## Choosing the share of Ga replaced by In for AlGa3Sb4 (Amm2) to reach a set lattice parameter b

Which share of Ga replaced by In gives AlGa3Sb4 (Amm2) a lattice parameter b of 8.917 Å, within 0.020 Å? To find out, we ran PET-MAD-S 1.6 calculations in UPET at several settings. We were able to run the calculations at 0, 33.3, 50, 83.3 and 100 %, and at no other settings.

Starting at 83.3 %, we obtain 9.041 Å. The value is above the target. Since one run alone does not indicate the direction, we try 100 %, which gives 9.121 Å. From a straight line through the latest two values, the target falls at roughly 57 %. Running the nearest setting, 50 %, gives 8.904 Å. The search is therefore complete after three runs.